Among 9 crystals that contain yttrium, one was sought whose band gap came to 1.39 eV, to within 0.06 eV. The candidates were calculated one by one with PBE, using FLEUR MaX-R8.1. Before these calculations, the structures had been relaxed with a different method, PBEsol. The mean atomic mass of each candidate was already known and is listed in the following table.

| candidate | mean atomic mass (u) |
|---|---|
| YHfCu2Si4 (P4mm) | 63.35 |
| YZnNi4 (Cmmm) | 64.84 |
| YGa2InN4 (Pmmm) | 49.90 |
| YZrFe4 (F-43m) | 67.25 |
| Y2ScInN4 (P2/m) | 49.20 |
| YNbO4 (P-4m2) | 40.97 |
| Y2AlInN4 (Pmm2) | 46.96 |
| YNiBi (half-Heusler) | 118.86 |
| YAlS3 (R-3c) | 42.41 |

For crystals that contain yttrium, earlier work had found that the band gap tended to be smaller when the mean atomic mass was higher. This served as a guide in choosing candidates.

For YGa2InN4, the first candidate, the band gap was 0.00 eV.

The value lay below the target. The next candidate therefore had a lower mean atomic mass: YNbO4, with 40.97 u, which gave 1.71 eV.

A straight line through the last two results put the target at a mean atomic mass of about 42.64 u. Of the candidates left, YAlS3 came nearest, at 42.41 u, and it gave 1.41 eV.

The crystal YAlS3 met the target with 1.41 eV, after three runs.